For FeAs (Pnma), the biaxial strain in the (001) plane was sought at which the maximum atomic spin moment equals 0.75 μB, within 0.02 μB. The answer was obtained from PBEsol calculations in GPAW 26.7.0. No runs can be made at settings other than -3, -1.5, 0, +1.5 and +3 %.

The search was started at 0 %, where 0.89 μB was obtained. Too high a value was obtained, and one run does not show which way to go. A second run at +1.5 % gave 0.97 μB.

A linear estimate from the last two runs puts the target at about -2.6 %, so the nearest setting available, -3 %, was used next. It gave 0.76 μB. The tolerance is met by this value, so the search was concluded.